# Looking through crystals of space group P-3m1 for the right effective hole mass

The task is to find which of 11 crystals of space group P-3m1 has an effective hole mass of 0.70 mₑ, within 0.05 mₑ. We shall calculate the effective hole mass with PBE in Quantum ESPRESSO, taking one candidate after another. From earlier calculations we already know the band gap of each candidate:

```
candidate,band gap (eV)
CaMg2Bi2,0.4
Sc2GaInO6,2.1
Cs2RbSn3I9,0.5
TiSiO4,3.3
Y2SO2,3.0
Zr2HfO6,3.4
LaLuAl2O6,3.4
CsInI2,2.4
RbAg3O2,1.3
CaMg2Sb2,0.8
CaMg2As2,1.3
```

Among crystals of space group P-3m1, a larger band gap has mostly gone with a larger effective hole mass in earlier results, and this helps us decide what to try next.

We start with CaMg2As2, whose effective hole mass comes out as 0.23 mₑ. Too low. Following the rule of thumb, we move to a larger band gap and try CsInI2 (2.4 eV), which gives 1.28 mₑ. Using a linear estimate from the last two results, the target should lie at a band gap of about 1.8 eV. The nearest candidate left is Sc2GaInO6, at 2.1 eV, which gives 0.70 mₑ. That falls within the tolerance, so the search among the crystals is complete.